We want the biaxial strain in the (111) plane at which the volume per atom of Si (diamond) comes to 20.94 Å³, give or take 0.03 Å³, and we are finding it with RPBE in SIESTA. We can carry out the calculations at 0, +0.5, +1 and +1.5 %, and at no other settings.

First up is the run at 0 %, which gives 20.85 Å³. So far the result is too low. Since stretching a crystal usually gives it more volume, we moved to +1 % next, and that gave 21.20 Å³.

Since the target falls between what we got at 0 % and at +1 %, the next run is at +0.5 %, between the two. The result is 21.02 Å³. Between the neighbouring settings 0 % and +0.5 % lies the target of 20.94 Å³, and neither result lands within the tolerance. The nearest is +0.5 % at 21.02 Å³. For reference, a straight line through both results hits 20.94 Å³ at about +0.26 %.